We looked for the pressure at which the lattice parameter b of MgZnCd2S4 (Pmmm) comes to 5.19 Å, give or take 0.01 Å. All runs were done with SevenNet-0 in SevenNet. Keep in mind that results exist only at 0, 3, 6 and 9 GPa.

The first run, at 0 GPa, gives 5.36 Å.

So far the result is too high. We know that pressure usually shortens the lattice parameters, so the search moves to 6 GPa. That run gives 5.24 Å.

The last two points, joined by a straight line, hit the target at about 8.5 GPa. At 9 GPa, the nearest setting on offer, the result is 5.19 Å.

It is within the tolerance, so the search is done after three runs.